Finding the biaxial strain in the (001) plane at which AlGa5P6 (C222) reaches a target strain normal to the plane

Which biaxial strain in the (001) plane gives AlGa5P6 (C222) a strain normal to the plane of -1.156 %, allowing 0.200 %? The answer comes from calculations with PBEsol+D3(BJ), run in GPAW. Runs can only be done at -2.4, -1.2, +1.2 and +2.4 %. Nothing in between is available.

The search begins at -1.2 %, with a result of 1.199 %.

We know that a crystal that is stretched in a plane usually gets thinner across it. With the value so far too high, the next setting to try is +1.2 %. It gives -1.226 %.

This lies within the tolerance, and the search ends.

For exactly -1.156 %, interpolation between the runs suggests about +1.13 %.